Finding a suitable minimum direct gap among crystals of space group Cm

I wanted to find out which of 12 crystals of space group Cm had a minimum direct gap of 0.515 eV, within 0.040 eV. The candidates were calculated one at a time with r2SCAN+D3(BJ) in GPAW. From earlier calculations, the formation energy of every candidate was already known. These values are listed below.

| candidate | formation energy (eV/atom) |
|---|---|
| ScB7N8 | -1.200 |
| BiSb3Te2Se4 | -0.231 |
| As2Te2S | -0.004 |
| Ti2Sn3Se5S5 | -0.859 |
| GaIn5Te3Se3 | -0.543 |
| Hf2SeS3 | -1.816 |
| W5Se4S6 | -0.855 |
| In6Se5S | -0.684 |
| Al6Se5S | -0.853 |
| Ga2In4TeSe5 | -0.605 |
| Ga6Se5S | -0.709 |
| HfSn2Se5S | -0.824 |

The choice was guided by earlier results for crystals of space group Cm, in which a higher formation energy was mostly found together with a smaller minimum direct gap.

1. The first candidate was BiSb3Te2Se4, with a calculated minimum direct gap of 0.679 eV.
2. To bring the value down, a candidate with a higher formation energy was needed. The choice was As2Te2S, at -0.004 eV/atom, and its result was 0.513 eV.

This identified the crystal that had been sought, so no more candidates were checked.